The question is at which pressure the density of AlCo (CsCl type) reaches 6.622 g/cm³, within 0.020 g/cm³. We answer it with PBEsol calculations in VASP. In this protocol, the allowed settings are fixed to 0, 3, 6, 9 and 12 GPa. Intermediate settings cannot be run.

We begin with 12 GPa, which yields 6.703 g/cm³. Known from physics: pressure raises the density. With the current value too high, the search moves to 6 GPa and obtains 6.532 g/cm³. The last two runs, joined by a straight line, point to roughly 9.2 GPa. At 9 GPa, the nearest setting available, the result is 6.619 g/cm³. The result is within the tolerance, which completes the search. In total we made three runs.